At what strain along [010] under uniaxial stress does the effective electron mass of ZrHfTi2O8 (Pm) come to 1.367 mₑ, within 0.020 mₑ? To answer this, we carried out PBEsol calculations with GPAW. Runs could be performed only at -1.5, 0, +1.5 and +3 %.

Starting at +1.5 %, we obtain 1.473 mₑ.

This is too high, and a single run does not show in which direction to move, so a second run was made at 0 %. It gives 1.603 mₑ.

Fitting a straight line to the last two points gives an estimate of about +2.7 %. The next run is at the nearest available setting, +3 %, and gives 1.364 mₑ.

With this, the target of 1.367 mₑ is met within the tolerance, and the search is finished after three runs.